## Search of crystals that contain zirconium for a crystal of given band gap

Which of 11 crystals that contain zirconium has a band gap of 3.52 eV, within 0.10 eV? I calculate the band gap one candidate at a time with RPBE in GPAW. I used structures that had already been relaxed with PBEsol. The table shows the mean atomic mass, which is known for all candidates.

| candidate | structure | mean atomic mass (u) |
|---|---|---|
| ZrHfC2 | R-3m | 73.4 |
| Zr3O | P6_322 | 72.4 |
| Zr2Ta3 | R-3m | 145.1 |
| BaSrZrSnO6 | F-43m | 53.1 |
| ZrHfC2 | Fd-3m | 73.4 |
| ZrO2 | P2_1/c | 41.1 |
| MgZr2As3Cl | P4/mmm | 66.7 |
| ZrHf2TiO8 | Pmm2 | 52.0 |
| ZrHf3S8 | P-42m | 73.6 |
| BaZr2PbO6 | Pmm2 | 62.3 |
| ZrTiPb2O6 | Fm-3m | 64.9 |

Guide for the choice: in earlier results for crystals that contain zirconium, crystals with a higher mean atomic mass have mostly had a smaller band gap.

The search begins with ZrHf2TiO8, with a band gap of 2.77 eV. Too low. I pick ZrO2, with a lower mean atomic mass of 41.1 u, and get 3.51 eV. It matches the target of 3.52 eV, and I stop after two runs.